The goal is to find, among 10 crystals of four elements, a crystal with a formation energy of −3.57 eV/atom. A deviation of 0.10 eV/atom is accepted. The formation energy of each candidate is computed separately with r2SCAN in VASP 6.6.1. For each candidate, the volume per atom is already available from earlier calculations. These values are collected in the following table.

```json
[
  {"candidate": "Ba3ZrHf2O9", "structure": "P4/mmm", "volume per atom (Å³)": 14.583},
  {"candidate": "Al4SbAsP2", "structure": "I-42m", "volume per atom (Å³)": 23.094},
  {"candidate": "Ge3Sn2Te4Se", "structure": "Cm", "volume per atom (Å³)": 29.187},
  {"candidate": "Sr3ZrHfO7", "structure": "I4mm", "volume per atom (Å³)": 14.801},
  {"candidate": "Mg2ScPO2", "structure": "I4/mmm", "volume per atom (Å³)": 13.552},
  {"candidate": "LuY3Al2O9", "structure": "P31m", "volume per atom (Å³)": 12.627},
  {"candidate": "NbMoSi2Ge2", "structure": "F222", "volume per atom (Å³)": 14.925},
  {"candidate": "In4Cu4Se7S", "structure": "Imm2", "volume per atom (Å³)": 24.140},
  {"candidate": "CsCdP3O6", "structure": "R3", "volume per atom (Å³)": 17.465},
  {"candidate": "Al2Ga3Sb4As", "structure": "Cm", "volume per atom (Å³)": 27.757}
]
```

For crystals of four elements, earlier results link the volume per atom and the formation energy. Where the volume per atom is larger, the formation energy is mostly higher. This guides the selection.

The calculation for Al2Ga3Sb4As comes first. It yields −0.28 eV/atom. The target is lower than this result. A candidate with a smaller volume per atom is therefore chosen. Ba3ZrHf2O9, at 14.583 Å³, gives −3.72 eV/atom. A straight line through the last two results puts the target at a volume per atom of about 15.157 Å³. Of the crystals left, NbMoSi2Ge2 comes nearest with 14.925 Å³, and it gives −0.25 eV/atom. The result exceeds the target. So we choose Sr3ZrHfO7, whose volume per atom is smaller at 14.801 Å³. Its result is −3.55 eV/atom. This crystal fulfils the target of −3.57 eV/atom. The search is complete.